The question was at which pressure the minimum direct gap of Mg3Zn2O5 (R-3m) would come to 2.925 eV, with a tolerance of 0.020 eV. Calculations with PBE+U in VASP 6.6.1 were used to answer it. Before these calculations, the structures were relaxed with PBE. Only the settings 0, 2, 4 and 8 GPa were accessible to the calculations.

A first run was made at 0 GPa. It gave 2.849 eV. The opening run sat at one end of the range of settings, and its result was too low. That left settings on one side only, and the run at 4 GPa that followed gave 3.017 eV. A linear estimate from the last two runs put the target at about 1.8 GPa, so we ran at 2 GPa, the closest setting available. It gave 2.934 eV. This met the requirement, and no further runs were made.